The aim is to find the pressure at which the band gap of WSe2 (P6_3/mmc) equals 0.731 eV to within 0.007 eV. Calculations were performed with LDA in VASP. The computed settings are restricted to 0, 0.5, 1, 1.5 and 2 GPa.

A first run was made at 0 GPa. It gives 0.840 eV. A value that is too high at the very end of the range leaves only the settings on one side to be tried, and the search accordingly moved to 0.5 GPa, where the result was 0.796 eV. Moving on in the same direction to 1 GPa gives 0.761 eV. From a straight line through the previous two runs, the target is expected at about 1.43 GPa. The next run was therefore made at 1.5 GPa and gives 0.730 eV. This meets the target within the tolerance, so the search terminates.

Table of all runs, in order of execution:

| pressure (GPa) | band gap (eV) |
|---|---|
| 0 | 0.840 |
| 0.5 | 0.796 |
| 1 | 0.761 |
| 1.5 | 0.730 |